Target maximum zone-centre phonon frequency without LO shift for Mg2As2O7 (C2/m): a scan over strain along [100] under uniaxial stress

The aim is to find the strain along [100] under uniaxial stress at which the maximum zone-centre phonon frequency without LO shift of Mg2As2O7 (C2/m) reaches 967 cm⁻¹, within 1 cm⁻¹. Calculations with PBEsol in VASP answer this. Only the settings -1.6, -0.8, 0, +0.8 and +1.6 % were available for the runs.

The starting point is +1.6 %. It gives 962 cm⁻¹. Since the first setting lies at one end of the range, a result that is too low leaves only one side open. The search moves to +0.8 %. This run gives 967 cm⁻¹. This value meets the target of 967 cm⁻¹ within the tolerance. The search is complete.